The aim here is to find the pressure at which SrSe (rock salt) has a density of 4.413 g/cm³, give or take 0.030 g/cm³, using calculations with PET-OMat-S in UPET. The calculations can only be run at a fixed set of settings, however: 0, 2, 4 and 8 GPa.

At 4 GPa, the starting point, the result is 4.795 g/cm³.

So far the value is too high. Since pressure raises the density, the next setting to try is 0 GPa, which gives 4.415 g/cm³. That lies within the tolerance, and no further runs are needed.